### MgH2 (rutile): pressure for a specified volume per atom

Goal: a volume per atom of 8.96 Å³ for MgH2 (rutile), within 0.10 Å³, set by pressure. All runs are vdW-DF-C09 calculations in SIESTA. The available settings are limited to 0, 4, 8 and 16 GPa. No other values can be run.

Starting at 0 GPa gives 10.21 Å³. Pressure lowers the volume per atom. As the value is too high, 4 GPa is the next setting to try. It gives 9.50 Å³. From a straight line through the last two points, the target lies near 7.0 GPa. At 8 GPa, the nearest setting, the result is 8.97 Å³. The target is met within the tolerance, which ends the search.